Among 10 crystals of four elements, one with a maximum atomic spin moment of 6.79 μB (tolerance 0.20 μB) is sought. Candidates are calculated one by one using PBE+U in VASP 6.6.1. Table of volumes per atom for all candidates, taken from earlier calculations:

| candidate | volume per atom (Å³) |
|---|---|
| CaCrOF4 (Fdd2) | 14.82 |
| Sr2EuWO6 (P2_1/c) | 15.29 |
| Li2V3InO8 (C2/m) | 11.55 |
| Sr2MnIrO6 (P2_1/c) | 13.07 |
| LiNi2BiO4 (C2/m) | 13.38 |
| LiMn2AgF6 (P2_1/m) | 12.98 |
| CsMnAlF6 (Imma) | 15.92 |
| VMn2P2O9 (I4cm) | 14.38 |
| BaEuSnS4 (P2_1/c) | 28.24 |
| KFeAsO4 (P2_12_12_1) | 16.72 |

Among crystals of four elements, a larger volume per atom has mostly gone with a larger maximum atomic spin moment in earlier results, and the search uses this to choose the next candidate. The first candidate is CaCrOF4. Its maximum atomic spin moment comes out as 2.16 μB. The result is too low. BaEuSnS4, with a larger volume per atom (28.24 Å³), follows and gives 6.74 μB. The value agrees with 6.79 μB within tolerance, which identifies this crystal as the one being searched for.